# Crystals of space group C222: looking for a chosen density

Among 15 crystals of space group C222, we want one whose density comes to 4.8 g/cm³, within 0.2 g/cm³. Calculations run one candidate at a time with r2SCAN in VASP 6.6.1. The mean atomic mass of each candidate is known beforehand and is shown below.

| candidate | mean atomic mass (u) |
|---|---|
| InAlSb2 | 96.3 |
| Si11Sn | 35.6 |
| HfW2Si6 | 79.4 |
| TiTa2Si6 | 64.3 |
| Ge2BiSb3Te8 | 124.3 |
| Cd3HgAs8 | 94.8 |
| NbAl6Mo2 | 49.6 |
| ZrTiNb2Si8 | 45.8 |
| CoAuSn8 | 120.6 |
| ZrHfNb2O8 | 48.6 |
| Sc4GeSnTe8 | 99.4 |
| Ti2Si3Ge | 42.1 |
| Si2SnO6 | 30.1 |
| Ti2VWSi8 | 46.3 |
| Ga5Pb3 | 121.3 |

Past results for crystals of space group C222 point the way: a higher mean atomic mass has mostly come with a higher density, and the choice follows from that.

To start, we calculate Ga5Pb3 and get 8.4 g/cm³. The value lies above the target, and NbAl6Mo2, whose mean atomic mass of 49.6 u is lower, is tried next. The result is 5.3 g/cm³. A linear estimate based on the last two results gives a mean atomic mass of roughly 38.0 u. Among those left, Si11Sn is closest at 35.6 u. Its result is 3.6 g/cm³. From a straight line through the last two results, the target lies at a mean atomic mass of about 45.5 u. The best match left is ZrTiNb2Si8, with 45.8 u, and it gives 5.1 g/cm³. Following a straight line through the two latest results, we aim for a mean atomic mass of about 43.8 u. That points to Ti2Si3Ge (42.1 u), which gives 4.8 g/cm³. With that, the crystal we were after is found, after five runs.